**Which of the crystals that contain oxygen reaches the wanted minimum direct gap**

Using VASP 6.6.1 with HSEsol, the workflow calculates the minimum direct gap of 11 crystals that contain oxygen one by one until it finds a value of 2.4 eV, within 0.1 eV. Structural relaxation was carried out earlier with PBE, and the relaxed structures served as input for these calculations.

For all candidates the mean atomic mass is known in advance, as the following table shows.

| candidate | mean atomic mass (u) |
|---|---|
| HfGeO4 (I-4m2) | 52.5 |
| ZnTeO4 (Pnma) | 42.8 |
| SnO2 (P6_222) | 50.2 |
| YScO3 (P3m1) | 36.4 |
| Ba2LuNbO6 (Fm-3m) | 63.9 |
| CaHfTeO2 (I4mm) | 75.6 |
| ZrSiO4 (F-43m) | 30.6 |
| ZrHfSi2O8 (Pmmm) | 37.8 |
| RbBa4Sb3O (I4/mcm) | 112.9 |
| Hf2GeO6 (C222) | 58.4 |
| ScTaAl2O7 (Cmmm) | 35.6 |

Earlier results for crystals that contain oxygen indicate that a higher mean atomic mass mostly goes with a smaller minimum direct gap, and the workflow uses this to choose among the candidates.

Beginning with Hf2GeO6, the workflow obtains a minimum direct gap of 6.0 eV. With the last result too high, RbBa4Sb3O is chosen next for its higher mean atomic mass of 112.9 u. Its calculation gives 1.7 eV. This is too low, so the next candidate should have a lower mean atomic mass. The choice is CaHfTeO2, whose mean atomic mass is 75.6 u, and it gives 2.4 eV. This crystal satisfies the target within the tolerance, which ends the search after three runs.